Search over biaxial strain in the (001) plane for a target density of Ti3Au (Pm-3n)

Which biaxial strain in the (001) plane gives Ti3Au (Pm-3n) a density of 8.29 g/cm³ within 0.02 g/cm³? Calculations with PET-MAD-S 1.6 in UPET answer this. Runs are restricted to -2, -1, 0, +1 and +2 %, with no intermediate settings possible.

The search begins at 0 %, with a result of 8.52 g/cm³. The value so far is too high. Since stretching a crystal usually lowers its density, the next run uses +1 %, which gives 8.40 g/cm³.

The last two runs, joined by a straight line, point to about +1.9 %. At +2 %, the nearest setting available, the result is 8.29 g/cm³. The run at +2 % gives 8.29 g/cm³, which is close enough to 8.29 g/cm³. In total, three runs were needed.